To find which of 11 crystals of space group R32 that contain oxygen reaches a minimum direct gap of 2.6 eV within 0.1 eV, calculations with PBE in VASP are made candidate by candidate. For each candidate, earlier calculations give the formation energy shown in the table.

| candidate | formation energy (eV/atom) |
|---|---|
| CeIn2PbO6 | -1.86 |
| LuScAl2O6 | -3.24 |
| YGa3B4O12 | -2.37 |
| YScO3 | -3.52 |
| Ga3InB4O12 | -2.07 |
| CdSiO3 | -1.78 |
| YScAl2O6 | -3.23 |
| LiPC2O6 | -1.24 |
| BaAl2SnO6 | -2.30 |
| GaInO3 | -1.65 |
| BaSc2TiO6 | -3.04 |

The choice is guided by earlier results for crystals of space group R32 that contain oxygen: in these, a higher formation energy mostly comes with a smaller minimum direct gap.

To begin with, CdSiO3 is calculated and yields 2.0 eV.

With the result below the target, Ga3InB4O12 is chosen for its lower formation energy of -2.07 eV/atom. It gives 2.6 eV.

After two runs, Ga3InB4O12 gives 2.6 eV and meets the target.